## Searching crystals that contain tantalum for a crystal with the formation energy I need

The search covers 11 crystals that contain tantalum, looking for a formation energy of -1.091 eV/atom within 0.090 eV/atom, and each candidate is calculated individually with r2SCAN in VASP 6.6.1.

For each candidate, the mean nearest-neighbour distance is known from previous calculations and is shown below.

| candidate | structure | mean nearest-neighbour distance (Å) |
|---|---|---|
| TaAlNiAg | F-43m | 2.6907 |
| TaNbRu2 | P4/mmm | 2.7138 |
| Ta2CuO6 | P4_2/mnm | 1.9886 |
| TaNbO5 | P1 | 1.9264 |
| HfTa2Ge6 | C222 | 2.6762 |
| TaNb5C3N3 | P-62m | 2.1922 |
| TaAlPb2O6 | P4/mmm | 2.0865 |
| ZrTa2NbSi8 | Amm2 | 2.5199 |
| ScTaGa2Pd2 | Pmc2_1 | 2.5957 |
| TiTa2Mo2C5 | I4/mmm | 2.1527 |
| Hf6TaNbC8 | C2/m | 2.2820 |

Among crystals that contain tantalum, earlier results indicate that a larger mean nearest-neighbour distance usually goes with a higher formation energy. That trend is used to guide the search.

The first candidate is ScTaGa2Pd2, and its formation energy comes out at -0.600 eV/atom. The result is too high, so a crystal whose mean nearest-neighbour distance is smaller comes next. That is ZrTa2NbSi8 (2.5199 Å), which gives -0.376 eV/atom. The result for ZrTa2NbSi8 moved away from the target, against the rule of thumb, so the mean nearest-neighbour distance is evidently not all that matters. The search continues regardless. Being too high, this calls for a candidate with a mean nearest-neighbour distance that is smaller. Hf6TaNbC8, at 2.2820 Å, gives -1.086 eV/atom. This crystal fits the requirement, so no further candidates need to be checked.